At which pressure does the change in volume per atom of PdTe2 (CdI2 type) come to -5.915 %, within 0.300 %? The search answers this with r2SCAN calculations in VASP. Calculations are available only at 2, 4, 6 and 8 GPa.

A first calculation at 2 GPa yields -3.476 %. A value that is too high came from the first run. That run used a setting at the end of the range. The remaining candidates all lie on one side. 4 GPa comes next. The result is -6.102 %. This is within the tolerance. The search ends here. Interpolation between the runs puts exactly -5.915 % at about 3.86 GPa.